We search 15 crystals that contain scandium for a formation energy of -0.501 eV/atom, within 0.100 eV/atom, running r2SCAN in VASP 6.6.1 for one candidate at a time. The candidates and their mean nearest-neighbour distance, as found in earlier calculations, are these:

| candidate | mean nearest-neighbour distance (Å) |
|---|---|
| ScNb2GaO8 (C222) | 1.956 |
| Sc3AlN (Pm-3m) | 2.389 |
| Y3ScO6 (P3m1) | 2.219 |
| Mg2Sc (P6_3/mmc) | 3.202 |
| ScPt3B (Pm-3m) | 2.291 |
| YScN2 (P4/nmm) | 2.256 |
| Sc3InO6 (Pc) | 2.085 |
| MgSc4ZnO8 (F-43m) | 2.051 |
| ScZn3InO6 (R3m) | 1.993 |
| Sc2Ge2Te3S2 (Cm) | 2.621 |
| ScGeBiTe4 (Cmme) | 2.963 |
| ScAl2GaO6 (R3) | 1.895 |
| YSc4AlIn2N8 (C2/m) | 2.238 |
| ScIn3O6 (Cm) | 2.076 |
| ScRu2 (P6_3/mmc) | 2.673 |

The choice is guided by earlier results for crystals that contain scandium, where a larger mean nearest-neighbour distance mostly went along with a higher formation energy. The first candidate is ScAl2GaO6, with a formation energy of -3.137 eV/atom. The result is below the target, which points to a crystal with a larger mean nearest-neighbour distance. For ScRu2, with a mean nearest-neighbour distance of 2.673 Å, the value obtained is -0.418 eV/atom. This crystal meets the target, and the search ends after two runs.